**Tuning the strain normal to the plane of VAu4 (I4/m) by biaxial strain in the (110) plane**

We search for the biaxial strain in the (110) plane that brings the strain normal to the plane of VAu4 (I4/m) to 3.974 %. The tolerance is 0.400 %. All runs use SevenNet-l3i5 in SevenNet. Runs are possible only at -2.4, -1.2, +1.2 and +2.4 %.

We start at +2.4 %. The result is −3.165 %. The value so far is too low. We know that a crystal that is stretched in a plane usually gets thinner across it. This points to −1.2 % as the next setting. It gives 1.928 %. A linear estimate from the last two runs points to about −2.6 %. We run at −2.4 %, the closest setting available. The result is 4.113 %. The tolerance is met, so the search ends. It took three runs in total.